# Finding the biaxial strain in the (001) plane that gives Al2GaInO6 (Cm) a chosen volume per atom

This entry seeks the biaxial strain in the (001) plane at which Al2GaInO6 (Cm) has a volume per atom of 10.835 Å³. A deviation of 0.020 Å³ is accepted. The runs use PBE in VASP. The permitted settings are -1, 0, +1 and +2 %. Runs at other settings are not possible.

The first run, at +1 %, gives 11.090 Å³. It is known that stretching a crystal usually gives it more volume. The value reached so far is too high. The next run therefore uses -1 %. Its result is 10.827 Å³.

This meets the target. The answer is -1 %, with a value of 10.827 Å³. The search took two runs. By interpolation, the value of 10.835 Å³ lies at about -0.94 %.